## Finding the share of Mo replaced by Pb that gives TaMo5 (Cmmm) a chosen density of states near the Fermi level

For TaMo5 (Cmmm), the question is at which share of Mo replaced by Pb the density of states near the Fermi level reaches 0.54 states/eV per atom, within 0.02 states/eV per atom. Calculations with PBE in CP2K answer it one run at a time. Only the following settings can be computed: 0, 5, 10 and 20 %.

The search opens at 5 %, with a result of 0.60 states/eV per atom. That is too high, and a single run does not show which way to move, so a second run is made at 0 %. It gives 0.54 states/eV per atom. This is close enough to the target of 0.54 states/eV per atom, so the search stops after two runs.